Goal of this search: an effective hole mass of 1.750 mₑ for CsF (rock salt), with a tolerance of 0.030 mₑ. The setting varied is pressure. Calculations use r2SCAN in GPAW. Each run must use one of the listed settings. These are 0, 2, 4 and 6 GPa.

The first run, at 0 GPa, gives 1.997 mₑ. At the end of the range, the first run gave a value that is too high. That leaves settings on one side only. Next is 4 GPa, which gives 1.592 mₑ.

By a straight line through the last two points, the target lies at about 2.4 GPa. The run at 2 GPa, the nearest setting, gives 1.751 mₑ. The result matches 1.750 mₑ within the tolerance. We stop here.